Selecting one of the crystals that contain sodium by its longitudinal speed of sound

Calculations with r2SCAN in GPAW were made one candidate at a time to find which of 13 crystals that contain sodium had a longitudinal speed of sound of 3.58 km/s, with a tolerance of 0.10 km/s.

The mean atomic mass of each candidate was already known and is listed in the following table.

| candidate | structure | mean atomic mass (u) |
|---|---|---|
| NaTiAs | P4/nmm | 48.6 |
| NaBr | rock salt | 51.4 |
| Na3LiH4 | Pm-3m | 10.0 |
| NaGa2TlTe4 | I422 | 109.7 |
| Na2CdSnSe3S | Cm | 68.3 |
| NaBeAs | P6_3/mmc | 35.6 |
| NaLi5Bi2 | P3m1 | 59.5 |
| NaGaSe2 | I-42d | 62.7 |
| NaLiPtH4 | I-4m2 | 32.7 |
| Na3LiBr4 | Pm-3m | 49.4 |
| Na3BiSe4 | I-43m | 74.2 |
| NaAlTe2 | I-42d | 76.3 |
| KNaSe | P4/nmm | 47.0 |

Among crystals that contain sodium, a higher mean atomic mass had mostly gone with a lower longitudinal speed of sound in earlier results. The choice of candidates followed this trend.

1. For Na3LiH4, the first candidate, the longitudinal speed of sound was 6.74 km/s.
2. The value lay above the target. The next candidate therefore had a higher mean atomic mass: Na3BiSe4, with 74.2 u, which gave 2.37 km/s.
3. A linear estimate from the last two results placed the target near a mean atomic mass of 56.4 u. The closest remaining candidate was NaLi5Bi2, with 59.5 u, which gave 3.40 km/s.
4. A straight line through the last two results put the target at a mean atomic mass of about 56.9 u. Of the candidates left, NaBr came nearest, at 51.4 u, and it gave 3.55 km/s.

With this, the crystal in question had been found, and the search concluded.